**Which of the crystals of three elements has the wanted formation energy**

Which of 11 crystals of three elements has a formation energy of −1.781 eV/atom, within 0.080 eV/atom? The formation energy is calculated for one candidate at a time. The calculations use r2SCAN in VASP.

We start from known values. Earlier calculations give the mean nearest-neighbour distance of all candidates, listed here.

```
candidate  structure  mean nearest-neighbour distance (Å)
AgAsSe2          R3m                                 2.75
TiNbC2        P4/mmm                                 2.21
GdRu2Ge2      I4/mmm                                 2.59
MgCrO4      I4_1/amd                                 1.72
ScInO3          C2/m                                 2.06
GaIr2Ge       P2_1/c                                 2.50
BaAlSi         P-6m2                                 2.86
ScAsO4          Cmmm                                 1.87
GeSn3O8         Pmmm                                 1.99
Al2SeS2         Imm2                                 2.30
Cd4Te3S        Pm-3m                                 2.98
```

The choice is guided by earlier results. In crystals of three elements, the mean nearest-neighbour distance and the formation energy mostly rise together. A larger mean nearest-neighbour distance points to a higher formation energy.

The first candidate is Cd4Te3S. Its formation energy comes out at −0.404 eV/atom. This lies above the target. A smaller mean nearest-neighbour distance should help. Al2SeS2 is taken next, with a mean nearest-neighbour distance of 2.30 Å. The result is −1.163 eV/atom. Use a straight line through the two latest results. It suggests a mean nearest-neighbour distance of about 1.75 Å. The nearest candidate left is MgCrO4, at 1.72 Å. It gives −2.154 eV/atom. A linear estimate from the last two results gives a mean nearest-neighbour distance of about 1.94 Å. GeSn3O8 is nearest among those left. Its mean nearest-neighbour distance is 1.99 Å, and it gives −1.837 eV/atom. The search ends here. This crystal is the one sought.